A search through films with (11-20) faces for a given ionisation energy

The task is to find a crystal among 11 films with (11-20) faces whose ionisation energy is 3.61 eV. A deviation of 0.10 eV is allowed. We calculate one candidate after another with PW91 in GPAW. Before these calculations, all structures were relaxed with r2SCAN.

The table below lists the band gap of each candidate from earlier calculations.

```
candidate          crystal structure                    film  band gap (eV)
Zn2BeSeS2(11-20)                P3m1                   5.6 Å            2.3
MgO(11-20)                  wurtzite                  16.5 Å            3.3
ZnSiN2(11-20)                   P3m1                   7.6 Å            1.1
B3SbAs2(11-20)                  P3m1                   3.5 Å            1.1
GeSn2Te2Se(11-20)               P3m1                   8.5 Å            0.8
Mg2SeS(11-20)                      –   8 Å, S at the surface            3.0
MgSe(11-20)                        –  8 Å, Se at the surface            2.9
KCrS2(11-20)                    R-3m                   7.2 Å            0.2
Mg2TeSe(11-20)                     –  8 Å, Te at the surface            2.7
HfSiC2(11-20)                   P3m1                   5.0 Å            0.5
InSb(11-20)                 wurtzite                   9.4 Å            1.1
```

For films with (11-20) faces, earlier results link two properties. A larger band gap mostly comes with a higher ionisation energy. We pick candidates with this in mind.

We begin with MgO(11-20), which gives 5.66 eV.

The result is above the target. The next candidate should have a smaller band gap. We take ZnSiN2(11-20), whose band gap is 1.1 eV. It gives 5.17 eV.

We are above the target. Next is KCrS2(11-20), with a smaller band gap of 0.2 eV. Its result is 3.41 eV.

By a straight line through the last two results, we need a band gap of about 0.3 eV. HfSiC2(11-20) has 0.5 eV, the nearest value left. Its result is 3.67 eV.

The value agrees with 3.61 eV within the tolerance. So this crystal is the one we wanted.